**Identifying a crystal with a specified volume per atom among crystals that contain indium**

Which of 17 crystals that contain indium has a volume per atom of 35.272 Å³, within 0.500 Å³? Candidates are calculated one at a time with PBE in VASP. Known values of mean atomic mass for each candidate are given in the table.

| candidate | structure | mean atomic mass (u) |
|---|---|---|
| InSn2N | P6_3/mmc | 92 |
| ZnIn4SiN6 | Cm | 53 |
| Al5GaInAs7 | Cm | 60 |
| AlInSn4P2 | P-6m2 | 85 |
| Al2InN3 | I-4m2 | 35 |
| YSc2InN4 | P4/mmm | 44 |
| AlInFe2Cu2 | P-6m2 | 63 |
| InAlN2 | P-6m2 | 42 |
| RbInCuN2 | P-4m2 | 58 |
| Sc3InO6 | Pc | 35 |
| Mg5In | P-62m | 39 |
| Al2GaIn3N6 | Cm | 46 |
| AlGa2InP4 | P222_1 | 51 |
| In2NiCu | P4/mmm | 88 |
| Cs2InAgBr6 | Fm-3m | 97 |
| AlGa3InP5 | R3m | 51 |
| InAuO2 | P6_3/mmc | 86 |

For crystals that contain indium, earlier results indicate that the volume per atom is mostly larger when the mean atomic mass is higher. This rule guided the next choice. For the first candidate, ZnIn4SiN6, the result is 14.029 Å³. The value is below the target, and Cs2InAgBr6, with a higher mean atomic mass of 97 u, is tried next. It gives 35.236 Å³. With this result the search is complete: this crystal is the one required.